Using MACE-MPA-0+D3(BJ) in MACE 0.3.16, we search for the biaxial strain in the (0001) plane at which GaIn3Se3S (P3m1) has an in-plane stress of −1.05 GPa, to within 0.20 GPa. Calculations are available only at -2, -1, +1 and +2 %.

At −2 %, the first calculation yields −2.14 GPa. It is known that more stretching needs more tensile stress. As the result was too low, the search moved to +1 % and obtained 0.93 GPa. The linear estimate from the last two runs places the target near −0.9 %. We run at −1 %, the closest available setting, and obtain −1.02 GPa. The result meets the target of −1.05 GPa within the tolerance, ending the search after three runs.